Task: find the share of Ge replaced by Sn at which the formation energy of Ge8Te2Se5S (Pm) reaches −0.27 eV/atom, within 0.01 eV/atom. Calculations use rev-vdW-DF2 in VASP 6.6.1. The run grid is fixed at 0, 12.5, 50, 75 and 100 %. Points between these settings cannot be run.

First run, at 100 %: −0.43 eV/atom. Too low on the first run, which used an end setting. The remaining settings all lie on one side. Next: 75 %. Result: −0.36 eV/atom. By a straight line through the last two results, the target lies at about 43 %. Closest setting: 50 %. It gives −0.30 eV/atom. The last step went the right way but not far enough. Next is 12.5 %, further on. It gives −0.23 eV/atom. No setting meets the tolerance. The target −0.27 eV/atom lies between the results for 12.5 % and 50 %, two neighbouring settings. Neither is close enough. The nearest is 50 %, with −0.30 eV/atom. A straight line between the two results reaches the target at about 34 %.

The runs above are summarized in the table below, oldest first.

<table>
<tr><th>share replaced (%)</th><th>formation energy (eV/atom)</th></tr>
<tr><td>100</td><td>−0.43</td></tr>
<tr><td>75</td><td>−0.36</td></tr>
<tr><td>50</td><td>−0.30</td></tr>
<tr><td>12.5</td><td>−0.23</td></tr>
</table>